The question here is at which strain along [11-20] under uniaxial stress the band gap of MgZn4S5 (R3m) reaches 4.122 eV, within 0.006 eV. Calculations with PBE0 in VASP are used to answer it. Structural relaxation was done in advance with r2SCAN, and these calculations start from the relaxed structures. Calculations can be run only at the following settings: -3.6, -2.4, -1.2 and 0 %.

The search begins at 0 %. The result is 4.152 eV.
The starting setting sat at the edge of what is available, and the value it produced is too high. That leaves only settings on one side. Running −2.4 % next gives 4.083 eV.
A straight line through the last two runs reaches the target at about −1.0 %. The nearest available setting is −1.2 %, which gives 4.126 eV.
This is within the tolerance, so the search ends here after three runs.